The aim is to find, among 9 crystals that contain zirconium, one with a maximum zone-centre phonon frequency without LO shift of 199.03 cm⁻¹, within a tolerance of 20.00 cm⁻¹. The calculations use PET-MAD-S 1.6 in UPET 0.3.1 and are done one candidate at a time.

The bulk modulus of each candidate is known from earlier calculations and is listed below.

| candidate | bulk modulus (GPa) |
|---|---|
| Zr5As4 (P6_3/mcm) | 122.78 |
| ZrTi2Ta2N5 (R3m) | 239.45 |
| Zr3Ge3N8 (R-3m) | 211.38 |
| ZrTi2TaSi8 (Amm2) | 135.76 |
| ZrPdPb2 (P4/nmm) | 70.78 |
| ScZrN2 (R-3m) | 211.87 |
| ZrHfCu (I4mm) | 103.06 |
| Zr5Hf3Si8 (Pm) | 132.12 |
| Zr2Hf3N5 (R-3m) | 219.04 |

We rely on a trend seen in earlier results for crystals that contain zirconium. Those with a higher bulk modulus mostly have a higher maximum zone-centre phonon frequency without LO shift. Starting with ZrTi2Ta2N5, we obtain 578.53 cm⁻¹. The value is too high, which points to a lower bulk modulus. The next choice, Zr5Hf3Si8 at 132.12 GPa, yields 405.32 cm⁻¹. The result lies above the target, so the search moves to a lower bulk modulus. ZrPdPb2, at 70.78 GPa, gives 146.50 cm⁻¹. A straight line through the two latest results meets the target at a bulk modulus of about 83.23 GPa, so the next candidate is ZrHfCu, at 103.06 GPa. It yields 186.31 cm⁻¹. This is the crystal we were looking for, and the search ends here.